# Mg2Si (antifluorite): search over pressure for a target entropy at 298 K

The question was at which pressure the entropy at 298 K of Mg2Si (antifluorite) came to 24.6 J/(K·mol of atoms), within 0.1 J/(K·mol of atoms). This was answered by PBEsol calculations in Quantum ESPRESSO. Only the settings 0, 2, 4 and 6 GPa were available for runs.

Run 1 was made at 0 GPa and gave 25.5 J/(K·mol of atoms).

The first run had used a setting at one end of the range, and its result was too high. Only settings on one side were left, so 4 GPa came next. It gave 23.7 J/(K·mol of atoms).

The last two results, joined by a straight line, put the target near 2.0 GPa. The next run was at 2 GPa, the closest available, and gave 24.5 J/(K·mol of atoms).

The search ended here, since the result was inside the tolerance. Total: three runs.